## Tuning the volume per atom of ZrTiSi2 (Pmmm) by pressure

Calculations with PBEsol in VASP 6.6.1 are used to find at which pressure the volume per atom of ZrTiSi2 (Pmmm) equals 15.348 Å³, within 0.080 Å³. Calculations are available only at 0, 4, 8, 12 and 16 GPa.

At 0 GPa, the first calculation gives 15.819 Å³. So far the value is too high. It is known that pressure lowers the volume per atom, and this points to 8 GPa as the next setting. The calculation there gives 14.958 Å³. On a straight line through the last two runs, the target falls at roughly 4.4 GPa. The next run is therefore at 4 GPa, which gives 15.361 Å³. This meets the target of 15.348 Å³ within the tolerance, which ends the search.